# Finding the right shear strain between [010] and [100] for a chosen minimum direct gap in Sc2TaNbO8 (P2)

The goal is a minimum direct gap of 5.256 eV for Sc2TaNbO8 (P2), give or take 0.005 eV. The question is what shear strain between [010] and [100] gets there. We use HSE06 calculations in VASP 6.6.1 to find out. These calculations start from structures that were already relaxed with r2SCAN. Runs were possible at a fixed set of settings only. These were 0, +2.25, +4.5 and +6.75 %.

The search begins at 0 %, with a result of 5.242 eV. The search began at an extreme setting. The result came out too low. Only settings on one side can raise it, so +4.5 % is next. The new value is 5.288 eV.

Draw a straight line through the last two points. It reaches the target near +1.4 %. At +2.25 %, the nearest option, the result is 5.254 eV. This is close enough to the target of 5.256 eV. The search stops after three runs.